The aim was a band gap of 2.185 eV for Sn2IF3 (Cmcm), to within 0.004 eV, by adjusting the strain along [100] under uniaxial stress. The calculations used LDA in SIESTA. Please keep in mind that only -0.5, 0, +0.5 and +1 % can be computed. Intermediate settings are not accessible.

At 0 %, the calculation gives 2.160 eV. Because the result is too low and the trend is not yet known, I ran a second calculation at −0.5 %. The result was 2.134 eV. Drawing a straight line through the two most recent points puts the target near +0.48 %, so the next run is at +0.5 %, the closest setting available, and it yields 2.188 eV. This agrees with 2.185 eV within the tolerance, so no further runs are needed.